**Which of the crystals of space group C2 meets a target band gap**

Target: a band gap of 0.716 eV, within 0.070 eV. Candidates: 11 crystals of space group C2. Method: r2SCAN in GPAW, one calculation per candidate.

Here is the formation energy for each candidate, taken from earlier calculations.

| candidate | formation energy (eV/atom) |
|---|---|
| TaWSi2Ge2 | −0.0856 |
| AlGa5Sb4As2 | −0.3155 |
| Hf2Si3Ge | −0.4575 |
| AlGaIn2BSb5 | −0.0398 |
| Al2In4B2Sb3As5 | −0.1135 |
| Ge7Pb5 | 0.2561 |
| Zn4SiSn3P8 | −0.3034 |
| MgZn5Al4N8 | −0.6946 |
| TiGeSn2Se4S4 | −0.5873 |
| Al3GaCd2S8 | −1.1023 |
| AlGaCu2Se2S2 | −0.7543 |

For crystals of space group C2, earlier data suggest the formation energy and the band gap mostly move in opposite directions: a higher formation energy usually means a smaller band gap. This steers the search.

For the first candidate, Al2In4B2Sb3As5, the calculated band gap is 0.173 eV. The result is below the target. Moving to a lower formation energy, we try AlGa5Sb4As2 (−0.3155 eV/atom), which gives 0.698 eV. That matches 0.716 eV closely enough, so this crystal is the one.